Finding the crystal among films with (10-10) faces with the wanted ionisation energy

We have 10 films with (10-10) faces and want one whose ionisation energy is 5.370 eV, give or take 0.060 eV. The ionisation energy is calculated with PBE in GPAW, one candidate at a time. The table below collects the band gap of each candidate, taken from earlier calculations.

| candidate | crystal structure | film | band gap (eV) |
|---|---|---|---|
| Hg2SeS(10-10) | P6_3mc | 11.3 Å | 0.289 |
| Al6As5P(10-10) | P31m | 18.1 Å | 1.505 |
| Ca2PbF6(10-10) | P-3m1 | 13.9 Å | 4.735 |
| Cd6TeSe2S3(10-10) | P31m | 19.5 Å | 0.989 |
| AlAuO2(10-10) | P6_3/mmc | 5.1 Å | 0.337 |
| InP(10-10) | wurtzite | 7.3 Å | 1.167 |
| PbS(10-10) | P6_3mc | 7.1 Å | 0.909 |
| B6As2PN3(10-10) | P31m | 13.4 Å | 0.271 |
| ScInS3(10-10) | P6_3/mmc | 10.8 Å | 0.974 |
| NaS(10-10) | P-62m | 17.7 Å | 0.321 |

We lean on earlier results for films with (10-10) faces, in which a larger band gap mostly goes together with a higher ionisation energy.

First up is NaS(10-10), with an ionisation energy of 3.772 eV. Since we fell short, the next candidate is InP(10-10), whose band gap is larger at 1.167 eV. It comes out at 5.218 eV. Drawing a straight line through the two latest results, the target should sit at a band gap of roughly 1.256 eV. Among those left, Al6As5P(10-10) is nearest at 1.505 eV. Its result is 5.338 eV. So this is the crystal we were looking for, and the search ends after three runs.